Which of 8 crystals of space group P4/mmm that contain fluorine has a minimum direct gap of 3.27 eV, within 0.07 eV? The minimum direct gap is calculated with r2SCAN+D3(BJ) in GPAW, one candidate at a time.

Below, each candidate is listed with its known mean atomic mass.

| candidate | mean atomic mass (u) |
|---|---|
| Cs2CdCl2F2 | 69.59 |
| CsKF2 | 52.50 |
| CsAgF2 | 69.69 |
| K2CdBr2F2 | 55.49 |
| CsTlF2 | 93.82 |
| CsNaF2 | 48.47 |
| K2CdCl2F2 | 42.79 |
| K2CdI2F2 | 68.91 |

For crystals of space group P4/mmm that contain fluorine, earlier results link the mean atomic mass to the minimum direct gap: where the mean atomic mass is higher, the minimum direct gap is mostly smaller. The choice of candidates follows this.

A first calculation for CsNaF2 yields 4.92 eV. The target lies below this value, so CsAgF2, at a higher mean atomic mass of 69.69 u, is calculated next: 2.43 eV. This is too low, so a crystal with a lower mean atomic mass is next: K2CdBr2F2, at 55.49 u. It gives 4.09 eV. With the value too high, the next candidate is K2CdI2F2, with a higher mean atomic mass (68.91 u). It yields 3.26 eV. This is the crystal that was looked for, and the search ends.